**Tuning the volume per atom of Ba5Ta2Nb2O15 (P-3m1) by share of Ba replaced by Sr**

This page records a search for the share of Ba replaced by Sr that brings the volume per atom of Ba5Ta2Nb2O15 (P-3m1) to 13.64 Å³ (tolerance 0.04 Å³), using PBEsol as implemented in the unnamed code. Calculations are available only at 0, 40, 60, 80 and 100 %.

Starting at 0 %, the calculation returns 14.08 Å³. The value from the first run, taken at an end of the range, was too high. Since the search cannot go further in that direction, it proceeds to 60 %, where the value is 13.53 Å³. A linear estimate from the last two results places the target near 48 %, so the next run is made at 40 %, yielding 13.72 Å³. The target of 13.64 Å³ lies between the results for 40 % and 60 %, which are neighbouring settings, but neither result falls within the tolerance. The closer of the two is 40 %, with 13.72 Å³. Linear interpolation between the two results places the target at about 48 %.